# Selection from crystals of space group C2/m that contain zinc by density of states near the Fermi level

From 10 crystals of space group C2/m that contain zinc, a crystal with a density of states near the Fermi level of 0.292 states/eV per atom, within 0.010 states/eV per atom, is to be found. Candidates are calculated singly with PBE in VASP 6.6.1.

Values of volume per atom already calculated for the candidates are collected in the following table.

| candidate | volume per atom (Å³) |
|---|---|
| Zn5Te3Se2 | 22.329 |
| Zn4Cu | 14.112 |
| Mg4ZnPd | 18.694 |
| Zn2BeHg2O5 | 13.015 |
| MgZn2Hg2O5 | 12.191 |
| Zn2Si2Te3S3 | 22.811 |
| Zn2CuSnO4 | 13.318 |
| MgZn2 | 16.909 |
| MgZn2Cd2Te5 | 26.609 |
| Zn2Al5 | 16.205 |

In choosing among the candidates, use is made of the observation that, for crystals of space group C2/m that contain zinc, a larger volume per atom mostly goes with a higher density of states near the Fermi level.

The search starts with Zn5Te3Se2, for which 0.401 states/eV per atom is obtained.

This is too high, so a crystal with a smaller volume per atom is taken next: MgZn2, with 16.909 Å³. It gives 0.297 states/eV per atom.

The crystal sought is thus identified after two runs.